Among 9 crystals that contain sulfur, which one has a minimum direct gap of 2.63 eV, within 0.10 eV? We calculate the minimum direct gap one candidate at a time with vdW-DF-C09 in SIESTA. The starting point is a set of structures relaxed with PBEsol, a different method from the one behind these results.

Here is the mean atomic mass for each candidate, known before we start:

```
candidate,mean atomic mass (u)
KLaS2 (R-3m),60.53
Pb5Te2Se2S (R3m),148.12
KCSN (Pbcm),24.29
RbInS2 (I-42d),66.10
Li2S (Pnma),15.31
CsLaS2 (R-3m),83.98
Pb4Se3S (Pmmm),137.22
ZnS (P6_3mc),48.72
RbLaS2 (R-3m),72.12
```

Earlier results for crystals that contain sulfur show that a higher mean atomic mass mostly goes with a smaller minimum direct gap, and we use that to pick the next candidate.

First up is KCSN, which gives 4.06 eV. The result is too high, so a crystal with a higher mean atomic mass comes next: RbLaS2, with a mean atomic mass of 72.12 u. It gives 2.65 eV. That settles it: this crystal is the one we were looking for.